Finding the pressure at which Ta (bcc) reaches a chosen mean nearest-neighbour distance

Using UPET 0.3.1 with PET-MAD-S 1.6, several runs were made to find the pressure at which Ta (bcc) has a mean nearest-neighbour distance of 2.8257 Å, allowing a difference of 0.0030 Å. It should be kept in mind that runs are possible only at 0, 2, 4, 6 and 8 GPa.

At 4 GPa, the first calculation gives 2.8391 Å. Because pressure usually brings the atoms closer together, and the value at this point is too high, it makes sense to move to 6 GPa. This run gave 2.8263 Å. This is within the tolerance of the target, so the search ends here.